The question was at which biaxial strain in the (0001) plane the density of states near the Fermi level of Si2GeSn (P3m1) reaches 0.280 states/eV per atom, within 0.008 states/eV per atom. I answered it with PBEsol calculations in VASP 6.6.1. Only -4.5, -3, -1.5 and 0 % are available as settings for these runs.

First I tried 0 % and got 0.230 states/eV per atom.

Because the starting run was at the edge of the settings and fell short, the candidates narrowed to one side. Running -3 % gave 0.283 states/eV per atom.

That was close enough, so the search ended after two runs.